The question here is at which biaxial strain in the (11-20) plane the mean nearest-neighbour distance of Cu (hcp) reaches 2.457 Å, within 0.003 Å. It is answered with LDA calculations in CP2K. For this question the available runs cover 0, +1, +2 and +3 % only.

The search begins at 0 %, where the result is 2.495 Å.

Too high at the extreme setting, so the next run moves inward. At +2 % the result is 2.457 Å.

The value is close enough to the target of 2.457 Å, which ends the search after two runs.